## Which of the crystals that contain aluminium has the bulk modulus we want

Among 11 crystals that contain aluminium, is there one whose bulk modulus comes to 36 GPa, within 6 GPa? The bulk modulus of each candidate is worked out in turn, using PET-OMAD-S in UPET.

The table that follows sets out the volume per atom for each candidate, taken from earlier calculations.

| candidate | volume per atom (Å³) |
|---|---|
| NbAl2W5 (P-4m2) | 15.48 |
| Ti3V3Al2C4 (P3m1) | 11.46 |
| AlGa2As2P (Cm) | 21.88 |
| Ti2Al5W (Pmm2) | 15.34 |
| YScAlN3 (Cm) | 11.25 |
| AlGa5N6 (P3m1) | 11.23 |
| AlPO4 (I-4) | 15.79 |
| Al2Ga2SbAs3 (Fmm2) | 24.23 |
| AlGa3B2P6 (Cm) | 16.93 |
| SrAl2Bi2 (P6_3/mmc) | 31.47 |
| BaLaAl2Si2 (P6mm) | 24.94 |

Looking at earlier results for crystals that contain aluminium, a larger volume per atom generally comes with a lower bulk modulus. This trend, limited to crystals that contain aluminium, shapes the search.

First up is AlGa3B2P6: its bulk modulus comes out at 99 GPa. To bring the value down, the next choice has a larger volume per atom: AlGa2As2P, at 21.88 Å³, giving 70 GPa. The last result is too high. Going to a larger volume per atom means Al2Ga2SbAs3, with 24.23 Å³, and its result is 61 GPa. A straight line through the last two results puts the target at a volume per atom of about 30.76 Å³. The nearest of the remaining candidates is SrAl2Bi2, at 31.47 Å³, and it gives 38 GPa. With that result, the search has found its crystal, after four runs.